We have 10 crystals that contain selenium. We want one with a density of 3.7 g/cm³, give or take 0.1 g/cm³. Each candidate is calculated in turn with LDA in GPAW. Each candidate's mean atomic mass is known in advance, as follows:

| candidate | structure | mean atomic mass (u) |
|---|---|---|
| MgCdSe2 | P-6m2 | 73.66 |
| SnPbSeS | C2 | 109.24 |
| Mo2TeSe2S | P3m1 | 84.92 |
| Mo2TeSeS2 | P3m1 | 77.10 |
| HfSnSe2S2 | P3m1 | 86.54 |
| CsKMgSe2 | P-4m2 | 70.85 |
| AlInSe3 | P6_3/mmc | 75.74 |
| ZnHgSe2 | R3m | 105.98 |
| HfSnSe3S | P3m1 | 94.36 |
| SnPbSeS | P4/mmm | 109.24 |

The trend holds within crystals that contain selenium. Earlier results link a higher mean atomic mass to a higher density in most cases. So the mean atomic mass guides the choice.

We calculate ZnHgSe2 first. Its density is 7.1 g/cm³.

We are above the target. We pick a crystal with a lower mean atomic mass. That is CsKMgSe2, with 70.85 u, and it gives 3.7 g/cm³.

The target was 3.7 g/cm³. This crystal meets it, so the search stops here.